Target: formation energy of -0.5088 eV/atom, tolerance 0.1000 eV/atom. Candidates: 15 crystals of four elements. Method: PBEsol. Program: Quantum ESPRESSO. Calculations are made one candidate at a time.

The following table gives the mean atomic mass of every candidate, which is available in advance.

```
candidate   structure  mean atomic mass (u)
YAlGaN3            Cc                    38
AlGaIn4N6          Pc                    53
YTaZnRe         F-43m                   130
GaIn3Sb3P        Amm2                   101
LaScNb2O8         I-4                    41
BeCd2Te2Se      I-4m2                    95
K4Na2MnCl8     I4/mmm                    36
AlGa3SbAs3         Pm                    73
Ba3TiAl2O8         Cm                    46
Zn5TeSe2S2        R3m                    68
Zr4CrC2N3      I4/mmm                    48
Li4In2CoAg        R3m                    53
ZnCd2TeS2        P3m1                    80
ZrHf2GeO8         R3m                    54
Mg3ZnW4N8        C2/m                    62
```

Selection rule, valid for crystals of four elements: a higher mean atomic mass mostly indicates a higher formation energy, according to earlier results.

1. Run 1, YAlGaN3: -1.2332 eV/atom.
2. Below target. Selecting a higher mean atomic mass: ZrHf2GeO8, mean atomic mass 54 u, result -2.9197 eV/atom.
3. The result for ZrHf2GeO8 moved away from the target, contrary to the rule of thumb. Mean atomic mass therefore does not determine the outcome alone. The search continues. Since the value falls short of the target, the search moves to a higher mean atomic mass. GaIn3Sb3P, at 101 u, gives -0.1015 eV/atom.
4. From a linear estimate, the target corresponds to a mean atomic mass near 94 u. BeCd2Te2Se, with 95 u, is the nearest remaining choice and gives -0.3851 eV/atom.
5. Above target. Selecting a lower mean atomic mass: ZnCd2TeS2, mean atomic mass 80 u, result -0.4838 eV/atom.

This crystal meets the criterion, which concludes the search.